It was to be found at which biaxial strain in the (0001) plane the band gap of GaIn3Se2S2 (P3m1) comes to 1.873 eV, within 0.020 eV. For this, calculations were run with HSE06@PBE in GPAW 26.7.0. Structural relaxation had been carried out beforehand with PBE+D3(BJ). The answer has to be looked for among -4.5, -3, -1.5 and 0 %, since runs are possible at these settings only.

The search was started at 0 %, where 1.258 eV was obtained. Since the first run already used an extreme setting and its value came out too low, the search could only continue in one direction. The next run was made at −1.5 %, which gave 1.550 eV. A straight line through the last two runs reaches the target at about −3.2 %. The nearest available setting, −3 %, was run next and gave 1.833 eV.

This moved toward the target but not far enough, and the next run was made further on, at −4.5 %. It gave 1.884 eV. This agrees with the target of 1.873 eV within the tolerance. In total, four runs were made. Exactly 1.873 eV would be obtained at about −4.18 %, as estimated by interpolation between the runs.

The runs referred to above are summarised in the following table, in the order in which they were performed.

| strain (%) | band gap (eV) |
|---|---|
| 0 | 1.258 |
| −1.5 | 1.550 |
| −3 | 1.833 |
| −4.5 | 1.884 |